At which biaxial strain in the (10-10) plane does TiMoN2 (P-6m2) have a density of 7.182 g/cm³? A deviation of up to 0.020 g/cm³ is accepted. The search uses PBE calculations run in SIESTA 5.4.2. The set of accessible settings is limited to -3, -2, -1 and 0 %.

The first setting is -3 %. It yields 7.456 g/cm³. The current value is too high. It is known that stretching a crystal usually lowers its density. The next setting is chosen on that basis. The run uses -2 %. It gives 7.351 g/cm³. Drawing a straight line through the last two runs puts the target at about -0.4 %. The run is made at 0 %, as close as possible. It gives 7.141 g/cm³. Between -2 % and 0 % the result crosses the target. The run at -1 % falls in this interval. It yields 7.246 g/cm³. Between -1 % and 0 % there is no further setting. Their results enclose the target of 7.182 g/cm³. Each result is outside the tolerance. The nearest is 0 %. It gives 7.141 g/cm³. The target would be reached at about -0.4 % on a straight line.